Selecting one of the crystals of space group Pm that contain sulfur by its effective hole mass

Out of 13 crystals of space group Pm that contain sulfur, I want one whose effective hole mass comes to 0.20 mₑ within 0.03 mₑ. The calculations use PBE in VASP, and I do them for one candidate at a time.

For each candidate, the band gap is known from earlier calculations:

```
candidate      band gap (eV)
SrPbS2O6               3.664
Zr2As3PS12             0.959
Ba7SrZn4S12            2.133
Sb4Te4SeS              0.301
Zn6Be4Te6Se3S          0.759
Mg3Zn5Se7S             1.599
Hg2Pb2Se3S             0.402
Zn3Be2Te3SeS           0.633
Mg2Zn2TeSeS2           1.038
Mg4TeSe2S              1.831
Zn2Pb2Se3S             0.350
Cd3HgSeS3              0.444
BaSr7Zn4S12            2.359
```

Earlier results for crystals of space group Pm that contain sulfur show that those with a larger band gap mostly have a larger effective hole mass. I used this to guide the choice. The first calculation, for Mg4TeSe2S, gives an effective hole mass of 0.52 mₑ. Above the target, so next comes Zr2As3PS12, whose band gap is smaller at 0.959 eV. It gives 0.90 mₑ. The result for Zr2As3PS12 moved away from the target, against the rule of thumb, so band gap is not the only factor. I continue the search. Since the result is above the target, I picked a crystal with a smaller band gap: Sb4Te4SeS, at 0.301 eV. It gives 0.18 mₑ. That is within tolerance of the target, so this is the crystal the search was for.